Tuning the density of ZrHfCl8 (P2) by biaxial strain in the (001) plane

The aim was to find the biaxial strain in the (001) plane at which ZrHfCl8 (P2) has a density of 3.263 g/cm³, to within 0.020 g/cm³, using rev-vdW-DF2 calculations in CP2K. Calculations are available only at -1.5, 0, +1.5 and +3 %, so the answer is limited to these settings.

At 0 %, the starting point, the result is 3.389 g/cm³. The value so far is too high, and since stretching a crystal usually lowers its density, the next run moved to +3 %, which gave 3.230 g/cm³. With the target between the values at 0 % and +3 %, we tried +1.5 %, between the two, which yields 3.310 g/cm³. Between the neighbouring settings +1.5 % and +3 % the result crosses the target of 3.263 g/cm³, but neither lies within the tolerance, so no available setting fits. Of the two, +3 % comes closest with 3.230 g/cm³, and a linear estimate puts the target at about +2.4 %.